The band gap of In2SeS (P-3m1) as a function of number of layers

For In2SeS (P-3m1) I wanted the number of layers at which the band gap reaches 0.865 eV, within 0.040 eV. I searched for it with PBE calculations in PySCF 2.15.1. All structures come from an earlier relaxation with PBE+D3(BJ), and I used them as they were. Runs can be done at 1, 2, 3 and 4 layers and at no other setting.

I began with a run at 1 layer and got 1.691 eV. My first run used a setting at one end of the available range, and its value was already too high. That left only the settings on one side, so I ran 2 layers next, which gave 1.216 eV. That moved toward the target without reaching it. I continued to 4 layers and got 0.843 eV. Since this lies within the tolerance, no further runs were needed. The search took three runs in total.